### Finding a crystal with a chosen elastic constant C11 among crystals of space group P3m1 that contain oxygen

Among 11 crystals of space group P3m1 that contain oxygen, I want one whose elastic constant C11 is 144.5 GPa, within 2.0 GPa. I run PET-OMat-S in UPET 0.3.1, one candidate after another. The volume per atom of every candidate is already known from earlier calculations. I list them here.

```
candidate   volume per atom (Å³)
Mg4SiGeO8                 11.092
Zn3Cd2CuO6                13.720
Zn2CdHgO4                 14.862
Mg2CdCo3O6                10.394
CdCu2O3                   13.216
CaZnCd2O4                 16.128
MgCdCo2O4                 13.418
MgCoO2                    12.253
MnZnCd2O4                 15.148
MgCdCu2O4                 12.992
Mg4WSiO8                  11.665
```

Previous results for crystals of space group P3m1 that contain oxygen link volume per atom and elastic constant C11. Those with a larger volume per atom mostly have a lower elastic constant C11, and I choose on that basis.

1. I start with MnZnCd2O4. Its elastic constant C11 comes out at 130.8 GPa.
2. Below target. The next choice is Zn2CdHgO4, with a smaller volume per atom of 14.862 Å³, giving 123.1 GPa.
3. Zn2CdHgO4 went the wrong way, contrary to the rule of thumb. The volume per atom does not decide everything. The search goes on. Since the value falls short of the target, Zn3Cd2CuO6 is chosen next for its smaller volume per atom of 13.720 Å³. Result: 144.1 GPa.

That matches 144.5 GPa, so the search ends here.